Among 12 crystals that contain tin, one with a volume per atom of 24.0 Å³, within 0.6 Å³, was sought. Candidates were calculated one after another with PBE, using VASP.

Each candidate's mean atomic mass had been known before the search and is given here.

```
candidate  structure  mean atomic mass (u)
WSn             Cmcm                151.28
Sn3P4           R-3m                 68.58
Nb2SnSe           P1                 95.87
Ca2Sn2N        P-3m1                 66.32
ZnSnN2         P-4m2                 53.03
ZrSnTe4        F-43m                120.06
Ga2SnO2     P6_3/mmc                 58.03
Si2Sn      CdI2 type                 58.29
Mn3Sn          Fm-3m                 70.88
Ge5Sn          P-3m1                 80.31
SnO3            Pmmm                 41.68
Nb2SnSe       P4/mmm                 95.87
```

Earlier results for crystals that contain tin showed that those with a higher mean atomic mass mostly had a larger volume per atom, and this guided the choice of candidates.

The calculation for Sn3P4, the starting candidate, gave 25.4 Å³. The result was too high, so a crystal with a lower mean atomic mass was taken next: Si2Sn, whose mean atomic mass is 58.29 u. It gave 20.6 Å³. Taking a linear estimate through the two latest results, the target corresponded to a mean atomic mass of about 65.58 u. Ca2Sn2N came nearest with 66.32 u and gave 23.8 Å³. With this result the crystal sought was found, and no further candidates were calculated.